The question is which of the 16 crystals that contain rubidium reaches a volume per atom of 26.96 Å³ within 1.00 Å³. Each candidate gets its own calculation with PBEsol in ABINIT 10.8.3. For all candidates the mean atomic mass is known in advance.

| candidate | structure | mean atomic mass (u) |
|---|---|---|
| RbF | rock salt | 52.23 |
| Rb2HgF4 | I4/mmm | 63.93 |
| CsRbTl2Cl6 | F-43m | 83.98 |
| Rb2AlAuF6 | Fm-3m | 50.89 |
| RbKIBr | P4/mmm | 82.84 |
| Rb3TaO8 | I-42m | 47.11 |
| Rb2Au6P2IBr | P3m1 | 135.13 |
| RbNbSe3 | Amm2 | 83.06 |
| RbI | CsCl type | 106.18 |
| Rb2CuAuO4 | Amm2 | 61.93 |
| Rb2LiRhBr6 | P-3m1 | 76.02 |
| Rb2ScTlCl6 | Fm-3m | 63.30 |
| RbCl | rock salt | 60.46 |
| RbWN2F | P4/mmm | 63.26 |
| CsRbAl2Cl6 | F-43m | 48.50 |
| CsRbSe3 | Cmc2_1 | 91.06 |

The candidates are crystals that contain rubidium. In earlier results for such crystals, a higher mean atomic mass mostly went with a larger volume per atom. This rule guides the search.

The search starts with Rb2HgF4, whose volume per atom is 20.49 Å³.

Since this falls short of the target, the search moves to a higher mean atomic mass. RbNbSe3 has 83.06 u and gives 27.06 Å³.

This is the crystal sought. The search took two runs.